## Target volume per atom for BaNa2MgP2O8 (P-3): search over biaxial strain in the (0001) plane

The aim is to find the biaxial strain in the (0001) plane at which BaNa2MgP2O8 (P-3) has a volume per atom of 12.485 Å³, to within 0.020 Å³. Calculations use PBE in VASP. Calculations can be done at -2.25, -1.5, -0.75 and 0 % only, which sets the resolution of the answer.

A first run at 0 % yields 12.528 Å³.
Setting -0.75 % is tried next and gives 12.408 Å³. The choice follows from the last result being too high, since stretching a crystal usually gives it more volume.
Neither -0.75 % nor 0 % meets the tolerance, although the target of 12.485 Å³ lies between their results and the two settings are neighbours. The closest result is 12.528 Å³, from 0 %. Drawing a straight line between both results gives about -0.27 % for the target.